The question is which of 9 crystals of space group Pnma that contain oxygen has a band gap of 1.774 eV, within 0.100 eV. I calculate the band gap with PBE in FLEUR MaX-R8.1, one candidate at a time. The mean atomic mass is already known for every candidate and is listed below.

```
candidate,mean atomic mass (u)
CdSnO3,55.8
YAlO3,32.8
ScGaO3,32.5
HfO2,70.2
LaInO3,60.3
ScAlO3,24.0
GdScO3,50.0
SrSnO3,50.9
LaYO3,55.2
```

Earlier results for crystals of space group Pnma that contain oxygen show that those with a higher mean atomic mass mostly have a smaller band gap. This relation guides the choice among the candidates.

Starting with ScAlO3, I obtain a band gap of 4.609 eV. Above the target, so next comes SrSnO3, whose mean atomic mass is higher at 50.9 u. It gives 1.759 eV. This crystal meets the criterion, so I stopped after two runs.